The question here is which of 16 crystals that contain tellurium has a volume per atom of 11.49 Å³, within 0.80 Å³. We calculate the volume per atom one candidate at a time, with LDA in VASP.

The table below lists the mean atomic mass of each candidate, which is already known.

| candidate | mean atomic mass (u) |
|---|---|
| Ge2SnTe2Se (P3m1) | 99.7 |
| Zn3Tl2TeN2 (P6/mmm) | 95.1 |
| Li2TeO3 (Cc) | 31.6 |
| W2TeS3 (P-3m1) | 98.6 |
| Cd3Te2Se (I-4m2) | 111.9 |
| ZnCd5Te6 (P3m1) | 116.1 |
| AsTe2 (CdI2 type) | 110.0 |
| Cr3Te (Fm-3m) | 70.9 |
| ScBiSb2Te6 (Pm) | 126.3 |
| MnHgTeSe (R-3m) | 115.5 |
| ZnCdTe2 (P-4m2) | 108.2 |
| ZnTe (P6_3/mmc) | 96.5 |
| CdHgTeS (P3m1) | 118.2 |
| LiFeTeS (P3m1) | 55.6 |
| CsYTe2 (R-3m) | 119.3 |
| GeBi2Sb2Te7 (P-3m1) | 135.6 |

Among crystals that contain tellurium, a higher mean atomic mass has mostly gone with a larger volume per atom in earlier results, and the search uses this to choose candidates. To begin, we calculate Zn3Tl2TeN2 and obtain 23.99 Å³. Too high, so we pick a candidate with a lower mean atomic mass. LiFeTeS has 55.6 u and gives 18.80 Å³. Above target. Going to a lower mean atomic mass, we calculate Li2TeO3 (31.6 u) and get 11.73 Å³. This crystal meets the target within the tolerance. The search took three runs in total.